# Finding the share of Zn replaced by Mg at which Zn4CoO5 (Immm) reaches a target shear modulus

We want to know at which share of Zn replaced by Mg the shear modulus of Zn4CoO5 (Immm) comes to 63.23 GPa, allowing 1.00 GPa either way. MACE-MPA-0 calculations in MACE will tell us. You can only run the calculation at the following settings: 0, 25, 50, 75 and 100 %.

The first run, at 0 %, gives 60.20 GPa. With 50 %, the next run gives 73.07 GPa. This is the only direction left, because the first run used the last setting at one end of the range and its value was too low. With the target bracketed by 0 % and 50 %, the next setting is 25 %. It gives 62.62 GPa. The result is within the tolerance, and the search is finished after three runs.